### Looking for a crystal with a chosen surface energy among films that contain cadmium

My aim was to find a crystal among 11 films that contain cadmium with a surface energy of 1.47 J/m², allowing a deviation of 0.05 J/m². Each candidate was calculated separately with SevenNet-0 in SevenNet.

The following table shows the mean nearest-neighbour distance of the candidates, as known from earlier calculations.

```
candidate	crystal structure	film	mean nearest-neighbour distance (Å)
Tl2CdSnTe4(100)	I-42m	13.0 Å	3.0147
CdTe(10-10)	wurtzite	4.0 Å	2.7963
MgCdSeS(11-20)	P3m1	6.3 Å	2.4890
CdSiN2(010)	Pna2_1	6.7 Å	1.8301
In4CdSb4S(11-20)	R3m	4.5 Å	2.7100
CdHg(11-20)	R-3m	3.5 Å	3.0648
MgCd3Te2Se2(11-20)	P3m1	4.5 Å	2.6453
CdCo2Si(110)	P4/mmm	3.9 Å	2.4960
Cd5Te4S(11-20)	R3m	9.0 Å	2.7230
MgZnCdO3(11-20)	P3m1	4.7 Å	1.9488
CdSiP2(11-20)	R3m	5.9 Å	2.2795
```

For films that contain cadmium, earlier results suggest that the surface energy is mostly lower when the mean nearest-neighbour distance is larger. I used this rule to pick candidates.

The first candidate I calculated was MgZnCdO3(11-20), and its surface energy came out as 1.19 J/m².

This was too low, so I chose a crystal with a smaller mean nearest-neighbour distance next: CdSiN2(010), whose mean nearest-neighbour distance is 1.8301 Å. It gave 1.49 J/m².

This crystal matches the target of 1.47 J/m² within the tolerance, which ended my search.